I am searching for the pressure that brings the density of CdS (P6_3mc) to 4.709 g/cm³, within 0.006 g/cm³. Each run is a PBE calculation in Quantum ESPRESSO 7.5. The settings open to me are 0, 0.5, 1 and 1.5 GPa, and nothing else.

Run 1 at 1 GPa: 4.669 g/cm³.

Result is too low. From physics, pressure raises the density. Next I ran 1.5 GPa, and it gave 4.707 g/cm³. This is within tolerance, so the search ends after two runs.